There are 10 crystals that contain tungsten to choose from, and the one wanted has a mean nearest-neighbour distance of 2.16 Å, to within 0.03 Å. Its mean nearest-neighbour distance is found by calculations with PET-OMAD-S in UPET, done for one candidate after another. Before the search starts, the mean atomic mass of each candidate is known. The values are given below.

| candidate | structure | mean atomic mass (u) |
|---|---|---|
| W3Si4Ge2 | Cm | 89.9 |
| TaNbW2O8 | Cmmm | 64.1 |
| CdHgW2O8 | P2 | 67.4 |
| WMo3 | Fm-3m | 117.9 |
| Sr2MgWSe6 | I4/m | 85.7 |
| WMoN2 | P-6m2 | 77.0 |
| HfWC2 | Imma | 96.6 |
| V2RuW | Heusler | 96.7 |
| TiW3 | C2/m | 149.8 |
| Ti2NbWO8 | P2/m | 41.7 |

The choice of candidates was guided by a trend seen in earlier results for crystals that contain tungsten: those with a higher mean atomic mass mostly have a larger mean nearest-neighbour distance.

The first candidate is W3Si4Ge2, and its mean nearest-neighbour distance comes out as 2.61 Å. This is too high, so the next candidate has a lower mean atomic mass: Ti2NbWO8, with 41.7 u. It gives 1.97 Å. A straight line through the two latest results points to a mean atomic mass near 56.0 u. The remaining candidate closest to this is TaNbW2O8 (64.1 u). The calculation yields 1.99 Å. The value is too low. The next choice is therefore WMoN2, which has a higher mean atomic mass of 77.0 u, and its result is 2.16 Å. With this value inside the tolerance, this crystal is the one that was looked for.